Looking for a formation energy of -0.660 eV/atom within 0.090 eV/atom among 14 crystals of four elements, calculating one candidate at a time with LDA in GPAW. The table below gives the mean nearest-neighbour distance of each candidate, taken from earlier calculations.

| candidate | mean nearest-neighbour distance (Å) |
|---|---|
| ScGaAsP (R3m) | 2.43 |
| CaZnSbF (P4/nmm) | 2.50 |
| Cd3HgTe3S (Imm2) | 2.62 |
| BaZnAsF (P4/nmm) | 2.56 |
| Ti2NbSiC2 (P-6m2) | 2.20 |
| GeBi2Te2Se2 (Imm2) | 2.76 |
| Mg4ZnCdO6 (P-3m1) | 2.11 |
| TiNbSiGe (Pm) | 2.51 |
| Sr2FeCoO6 (Fm-3m) | 2.02 |
| ZnCd3Se2S2 (Cmm2) | 2.41 |
| La2ScAlO6 (P4/mmm) | 2.05 |
| ZrTiGe2O6 (Fm-3m) | 2.09 |
| Al2InP2N (P3m1) | 2.15 |
| AlCuHg2Se4 (I-4) | 2.43 |

Earlier work on crystals of four elements suggests a rule of thumb: where the mean nearest-neighbour distance is larger, the formation energy is mostly higher too. We follow it here. AlCuHg2Se4 goes first and gives -0.422 eV/atom. The last result is above the target, so the search moves to a smaller mean nearest-neighbour distance. ZnCd3Se2S2, with 2.41 Å, gives -0.645 eV/atom. So this crystal is the one the search was after. Done after two runs.